For 10 crystals that contain lead, the question is which one has a minimum direct gap of 1.5 eV within 0.1 eV. Runs use r2SCAN with the unnamed code, one crystal at a time. Known formation energy of the candidates, from earlier calculations:

| candidate | structure | formation energy (eV/atom) |
|---|---|---|
| HfAl2PbO6 | R32 | -2.7759 |
| ZnSiPbSe4 | I-4 | -0.5250 |
| Pb2SeS | P4/mmm | -0.6753 |
| SrSn2PbO6 | I-42m | -2.0251 |
| KPb2BiO6 | I-42m | -1.1075 |
| TaPb2BiO6 | I4/m | -1.8531 |
| BaZr2PbO6 | Fm-3m | -3.1297 |
| SiSn2PbO8 | P2 | -1.7720 |
| Cd2PbSe2S | I-4m2 | -0.6369 |
| SrTi2PbO6 | P4mm | -2.9923 |

Within crystals that contain lead, earlier data link a higher formation energy with a smaller minimum direct gap in most cases. This guides the choice, and the rule is not applied beyond crystals that contain lead. A first calculation for Pb2SeS yields 0.6 eV. Too low: the search moves to a lower formation energy, choosing SiSn2PbO8 (-1.7720 eV/atom). The result is 1.5 eV. This crystal is the one sought, and the search ends after two runs.